We want to find the thickness of a film with (11-20) faces at which MoSiC2 (P3m1) has a mean nearest-neighbour distance of 1.888 Å, to within 0.001 Å. The calculations are done with PET-MAD-S 1.6 in UPET 0.3.1. The runs can only be carried out at the following settings: 4.7, 6.2, 7.8 and 9.4 Å.

We begin with 6.2 Å, which yields 1.874 Å.

The value is below the target. A single run does not show the direction, so we try 4.7 Å next and obtain 1.861 Å.

Since the result moved away from the target, we switch sides and run at 7.8 Å, which yields 1.885 Å.

Right direction, not far enough. A run at 9.4 Å gives 1.889 Å.

With this, the target of 1.888 Å is met within the tolerance, and the search stops.